Matching a target shear modulus within a set of crystals of space group P4/mmm that contain oxygen

Among 14 crystals of space group P4/mmm that contain oxygen, we look for one whose shear modulus comes to 95 GPa, with a tolerance of 2 GPa. We compute the shear modulus candidate by candidate, using PBEsol in VASP. From earlier calculations, I already know the formation energy of every candidate:

```
candidate      formation energy (eV/atom)
Ba2TiTaO6                         -3.1416
NaLaTi2O6                         -3.1653
HfSnPb2O6                         -2.0535
Ba3Hf2PbO9                        -2.9135
Na2TaNbO6                         -2.6479
Sr2InSbO6                         -2.1704
TiSnPb2O6                         -1.9234
Ca2ZrTiO6                         -3.2009
RbHf2AlO6                         -2.9889
BaNaNb2O6                         -2.8264
ZrSnPb2O6                         -2.0022
CsKNb2O6                          -2.5161
CuPbO2                            -0.7896
Ba4ZrHf2TiO12                     -3.4269
```

Earlier results show a trend for crystals of space group P4/mmm that contain oxygen. When their formation energy is higher, their shear modulus is mostly lower, so I let this guide the choice.

The first candidate is Sr2InSbO6, and its shear modulus is 65 GPa.

This is below the target, so we pick a crystal with a lower formation energy next: Ca2ZrTiO6, with a formation energy of -3.2009 eV/atom. It gives 96 GPa.

The result falls within the tolerance, so this is the crystal the search is after.